Calculations with PBE in VASP were used to locate the strain along [100] under uniaxial stress at which the volume per atom of AlGaIn2N4 (Cm) came to 13.509 Å³, within 0.010 Å³. Only the settings -2, -1, 0, +1 and +2 % were available for the calculations.

A first calculation was performed at 0 % and yielded 13.484 Å³.

The value obtained so far was too low. Since stretching a crystal usually gives it more volume, the search moved to +1 %, which gave 13.547 Å³.

No available setting met the target. The target of 13.509 Å³ lay between the results for 0 % and +1 %, which are neighbouring settings, but neither result fell within the tolerance. The closest was 0 %, with 13.484 Å³. Linear interpolation between the two results placed the target at about +0.4 %.